Target: a work function of 4.952 eV, within 0.030 eV, among 12 films with (11-20) faces that contain carbon. Method: LDA in the unnamed code, one candidate per run. The table below summarises the mean nearest-neighbour distance for each candidate, taken from earlier calculations.

```
candidate           crystal structure   film  mean nearest-neighbour distance (Å)
SiSn2C(11-20)                     R3m  5.8 Å                                2.093
TiTa3C3(11-20)                    R3m  4.6 Å                                2.038
WMo2C3(11-20)                   P-6m2  7.2 Å                                2.093
TiWC2(11-20)                     R-3m  9.1 Å                                2.078
SiGe2C(11-20)                     R3m  5.3 Å                                1.994
TiTaNbC3(11-20)                  P3m1  7.7 Å                                2.098
MoSiC2(11-20)                  P6_3mc  4.6 Å                                1.848
TiMo3C2N2(11-20)                P-3m1  4.3 Å                                2.028
Si3GeSnC3(11-20)                 P3m1  5.0 Å                                1.911
TaNbC2(11-20)                   P-6m2  7.5 Å                                2.118
YTaC2(11-20)                     R-3m  8.1 Å                                2.190
Si3Ge3Sn2C2(11-20)                R3m  5.6 Å                                2.125
```

For films with (11-20) faces that contain carbon, earlier results suggest that the mean nearest-neighbour distance and the work function mostly move in opposite directions. Candidates with a larger mean nearest-neighbour distance are therefore expected to have a smaller work function.

Candidate 1 is TiMo3C2N2(11-20), giving 4.199 eV. Because the last result falls short of the target, MoSiC2(11-20) is taken next for its smaller mean nearest-neighbour distance of 1.848 Å. Its result is 4.935 eV. The result matches the target of 4.952 eV within the tolerance, and this crystal is the one sought. The search ends after two runs.